## The band gap of crystals that contain zirconium and a search for a chosen value

Here we search 11 crystals that contain zirconium for one whose band gap comes to 2.557 eV within 0.090 eV. Calculations with PBEsol in Quantum ESPRESSO are run for one candidate at a time. The mean atomic mass is already known for every candidate and is listed in the table below.

```
candidate             mean atomic mass (u)
Zr2HfSnO8 (P-4m2)                       51
Zr2SiN4 (Pm)                            38
ZrHfTi2O8 (C222)                        41
ZrHfSi2Ge4O16 (C2/m)                    36
ZrWGe (Ima2)                           116
ZrSnO4 (Pmm2)                           46
ZrFe2Si2 (I4/mmm)                       52
ZrVC2 (R3m)                             42
ZrSnSe2S2 (C2)                          72
BaZrAl2O6 (P2_1/m)                      38
Zr2Hf3N5 (R-3m)                         79
```

For crystals that contain zirconium, earlier results show that the mean atomic mass and the band gap mostly move in opposite directions, so that a higher mean atomic mass goes with a smaller band gap. We used this trend to pick the next candidate.

1. We start with ZrWGe. Its band gap is 0.000 eV.
2. Since we are below the target, we look for a lower mean atomic mass. For Zr2HfSnO8 it is 51 u, and the result is 2.526 eV.

With this result the crystal meets the requirement, and the search stops.